We seek the thickness of a film with (110) faces at which ZrN (rock salt) has a work function of 3.00 eV, to within 0.02 eV. The answer comes from PBEsol calculations run in Quantum ESPRESSO. The accessible settings are limited to 4.8, 6.4, 8.1 and 9.7 Å.

The search begins at 9.7 Å, which yields 2.78 eV. The opening run, at an outermost setting, returned a value below the target. All remaining candidates lie on one side of it. The search continues with 8.1 Å, which gives 2.94 eV.

The last change brought the value closer without reaching the target. A further step to 4.8 Å gives 3.19 eV. Since the target falls between the values at 4.8 Å and 8.1 Å, the next setting is 6.4 Å. The result is 3.00 eV. With this value the target is reached within the tolerance. The search is complete.